A target electronic permittivity among crystals of three elements

Among 13 crystals of three elements, which one has an electronic permittivity of 4.69? The tolerance is 0.20. Candidates are calculated one after another with r2SCAN in the unnamed code.

The band gap of each candidate is known from earlier calculations. The values are listed below.

```
candidate  structure  band gap (eV)
K3TaO8         I-42m          3.944
NaLi3H4        Pm-3m          4.096
Cs2BrF          R-3m          4.974
Ba3As2O8        R-3m          5.166
LiGaSe2        I-42d          2.703
Zr2SN2      P6_3/mmc          0.899
InI3O9          P6_3          4.085
KNbO3           P4mm          1.996
LuTaO4          P2/c          4.635
Ge2SnN4       P2_1/m          1.624
ZnGeN2        P2_1/c          2.062
ZnBeTe2          R3m          2.194
In2Ge2O7        C2/m          2.747
```

Within crystals of three elements, the band gaps and electronic permittivities from earlier results mostly move in opposite directions. A larger band gap thus points to a lower electronic permittivity. This guides which candidate is tried next.

The calculation for ZnGeN2 comes first. It yields 5.36. The result exceeds the target. So we choose LiGaSe2, whose band gap is larger at 2.703 eV. Its result is 5.33. Too high, so we move to a larger band gap. The candidate is K3TaO8, at 3.944 eV. The calculation yields 2.60. From a linear estimate through the last two points, the target lies at a band gap of about 2.994 eV. In2Ge2O7, at 2.747 eV, comes closest and returns 3.58. The search does not find the wanted crystal. Its band gap is expected between 2.703 eV and 2.747 eV, according to the results and the guiding rule. No untried candidate has a band gap in that interval. The best result so far belongs to LiGaSe2, with 5.33. This conclusion rests on four runs in total.